The task is to find, among 13 crystals that contain lanthanum, a crystal whose formation energy is -2.154 eV/atom within 0.100 eV/atom. Each candidate is calculated in turn with PBEsol, using the unnamed code. Previous calculations supply the mean nearest-neighbour distance for all candidates. They are collected in the following table.

| candidate | structure | mean nearest-neighbour distance (Å) |
|---|---|---|
| NaLaZr2O6 | Amm2 | 2.124 |
| KLaTi2O6 | Amm2 | 2.076 |
| LaGaO3 | Imma | 2.054 |
| LaSb | rock salt | 3.226 |
| LaCrAsS | P4/nmm | 2.619 |
| LaIr3Si2 | P6/mmm | 2.573 |
| LaPd2Pt3 | Cmmm | 2.742 |
| NaLaSn2O6 | P4/mmm | 2.174 |
| LaCu5 | P6/mmm | 2.575 |
| LaTaPb2O6 | I4/m | 2.152 |
| LaYAl2O6 | Imm2 | 1.979 |
| KLaSn2O6 | Fm-3m | 2.192 |
| LaOF | half-Heusler | 2.465 |

Earlier results hold a useful trend for crystals that contain lanthanum. Their formation energies mostly rise with their mean nearest-neighbour distances, so a larger mean nearest-neighbour distance points to a higher formation energy, and this guides the choice.

We start with LaCu5 and obtain -0.132 eV/atom.

The result is too high. With a smaller mean nearest-neighbour distance of 1.979 Å, LaYAl2O6 is next and gives -3.388 eV/atom.

From a straight line through the two latest results, the target lies at a mean nearest-neighbour distance of roughly 2.205 Å. We take KLaSn2O6, with 2.192 Å, and obtain -2.102 eV/atom.

That meets the tolerance. The search ends here after three runs.